# Which of the crystals of space group P3m1 has the band gap we need

This search covers 8 crystals of space group P3m1 and looks for a band gap of 1.95 eV within 0.08 eV, using revPBE+D3 as implemented in SIESTA for one candidate after another.

The table below lists the volume per atom of each candidate, taken from earlier calculations.

```json
[
  {"candidate": "Zn3TeSeS", "volume per atom (Å³)": 23.2},
  {"candidate": "CaZnO2", "volume per atom (Å³)": 14.9},
  {"candidate": "MgZn2Te2Se", "volume per atom (Å³)": 28.5},
  {"candidate": "MgZnO2", "volume per atom (Å³)": 12.3},
  {"candidate": "MgHg2Te2Se", "volume per atom (Å³)": 32.3},
  {"candidate": "MgCd2Te2Se", "volume per atom (Å³)": 32.0},
  {"candidate": "Al2InBi3", "volume per atom (Å³)": 34.8},
  {"candidate": "Al2InAs3", "volume per atom (Å³)": 25.1}
]
```

To pick candidates we lean on earlier results for crystals of space group P3m1: those with a larger volume per atom mostly have a smaller band gap. First up is Zn3TeSeS, with a result of 0.68 eV. Too low. The next candidate is MgZnO2, with a smaller volume per atom of 12.3 Å³, and it gives 1.95 eV. That is within the tolerance, so this is the crystal we were looking for.